Problem: which of 13 films with (11-20) faces has an ionisation energy of 5.86 eV, within 0.08 eV? We calculate the ionisation energy one candidate at a time, with r2SCAN+D3(BJ) in VASP. The crystal structures were relaxed beforehand with r2SCAN. Earlier calculations give the band gap of each candidate. The table below lists these values.

\begin{tabular}{lrrr}
\hline
candidate & crystal structure & film & band gap (eV) \\
\hline
Zn2TeSe(11-20) & P3m1 & 4.2 Å & 3.20 \\
ZnHgSeS(11-20) & R3m & 8.1 Å & 1.55 \\
InAs(11-20) & wurtzite & 10.7 Å & 1.14 \\
MgGeN2(11-20) & R3m & 4.8 Å & 0.99 \\
Li2HCl(11-20) & R-3m & 5.0 Å & 3.99 \\
Al2SbP(11-20) & P3m1 & 18.4 Å & 1.00 \\
Ca2PI(11-20) & R-3m & 17.2 Å & 1.71 \\
BaSrO2(11-20) & P-6m2 & 9.1 Å & 1.31 \\
InBSb2(11-20) & P3m1 & 8.1 Å & 0.38 \\
Mg3HgSe2S2(11-20) & P3m1 & 4.1 Å & 2.96 \\
GaInSbP(11-20) & P3m1 & 4.2 Å & 1.62 \\
MgHgSe2(11-20) & R3m & 6.4 Å & 1.76 \\
Ga2InSbAs2(11-20) & P3m1 & 4.3 Å & 1.67 \\
\hline
\end{tabular}

Earlier results give us a guide for films with (11-20) faces. The band gap and the ionisation energy mostly rise together in them. So a larger band gap points to a higher ionisation energy. The first candidate is InBSb2(11-20). Its ionisation energy comes out as 4.62 eV. That value is too low. A larger band gap should help, so we try GaInSbP(11-20) (1.62 eV). The result is 5.44 eV. The last result lies below the target. We pick MgHgSe2(11-20), since its band gap of 1.76 eV is larger. Its result is 5.86 eV. This is within the tolerance. So this crystal is the one we were looking for.